Aim: to find the strain along [1-100] under uniaxial stress at which the mean nearest-neighbour distance of WMoTe2S2 (P-6m2) reaches 2.600 Å, within 0.002 Å. Method: rVV10 calculations in VASP 6.6.1. Calculations can be carried out at the following settings only: -4.5, -3, -1.5 and 0 %.

Run 1, at 0 %, gives 2.611 Å. At this stage the result is too high, and stretching a crystal usually moves its atoms apart. Setting -3 % is therefore run next. It gives 2.588 Å.

Estimate (straight line through the last two runs): about -1.4 %. Next run at -1.5 %, nearest available. Result: 2.599 Å. This meets the target of 2.600 Å within the tolerance, and the search stops here.

The following table lists the runs in full, in the order in which they were done.

| strain (%) | mean nearest-neighbour distance (Å) |
|---|---|
| 0 | 2.611 |
| -3 | 2.588 |
| -1.5 | 2.599 |